Finding the strain along [110] under uniaxial stress that gives Zn2GaAgSe4 (I-42m) a chosen mean nearest-neighbour distance

The task is to find the strain along [110] under uniaxial stress at which Zn2GaAgSe4 (I-42m) has a mean nearest-neighbour distance of 2.4534 Å, give or take 0.0005 Å. We use PET-OMat-S+D3(BJ) in UPET 0.3.1 and try one setting after another. Only -2.4, -1.2, 0, +1.2 and +2.4 % are available as settings for the runs, and any answer must be chosen from among them.

A first run at 0 % gives us 2.4565 Å. Since the result so far is too high and since stretching a crystal usually moves its atoms apart, the sensible next step is -1.2 %. Running it gives 2.4531 Å. The result lies within the tolerance, which means the search is finished. Reaching 2.4534 Å took two runs. Interpolating between the calculated points, we estimate that the value would be exactly 2.4534 Å at roughly -1.09 %.